# Tuning the pressure to reach a chosen mean nearest-neighbour distance in KLaCr2O6 (P4/mmm)

Which pressure brings the mean nearest-neighbour distance of KLaCr2O6 (P4/mmm) to 2.076 Å? We accept anything within 0.002 Å. To find out, we run PET-OMat-S in UPET. There are runs at 0, 2, 4 and 8 GPa. Those are the only settings we can use.

At 2 GPa, the first run gives 2.070 Å. The value came out too low. What we know is that pressure usually brings the atoms closer together. So 0 GPa is the sensible next step. It gives 2.079 Å. The search ends without a match. The results for 0 GPa and 2 GPa lie on either side of 2.076 Å. These settings are neighbours, and neither is within the tolerance. 0 GPa is closest, with 2.079 Å. Between them, a straight line crosses the target at about 0.7 GPa.